### Which of the crystals of space group P6/mmm that contain rhodium has the wanted density

We're looking among 10 crystals of space group P6/mmm that contain rhodium for one with a density of 7.8 g/cm³, give or take 0.3 g/cm³. Each candidate is calculated with PBE in the unnamed plane-wave code, one after the other. The table gives the mean atomic mass for each candidate, which we have already.

```
candidate  mean atomic mass (u)
NaRh2                     76.27
Cs2RhC                    95.19
RhRe                     144.56
Rh2H7                     23.65
BeRhS3                    41.62
Al3Rh2                    57.35
KRh                       71.00
Y2RhC3                    52.79
AlRh2                     77.60
Rh2Ru                    102.30
```

So for crystals of space group P6/mmm that contain rhodium, the earlier results suggest a rule: when the mean atomic mass is higher, the density is mostly higher too. We use that to pick candidates.

1. We start with Rh2Ru, and its density comes out at 11.9 g/cm³.
2. We're over the target, so the next candidate should have a lower mean atomic mass. Al3Rh2 has 57.35 u, and it comes out at 4.0 g/cm³.
3. Using a straight line through the two latest results, we'd want a mean atomic mass of about 78.97 u. Among those left, AlRh2 is nearest at 77.60 u, and its result is 8.8 g/cm³.
4. If we draw a straight line through the last two points, the target sits at a mean atomic mass near 73.38 u. The closest remaining candidate is KRh, at 71.00 u, which gives 5.6 g/cm³.
5. Since that's too low, we look for a higher mean atomic mass. For NaRh2 the mean atomic mass is 76.27 u, and the result is 7.9 g/cm³.

That meets the target of 7.8 g/cm³ within the tolerance, so this crystal is the answer. The search took five runs.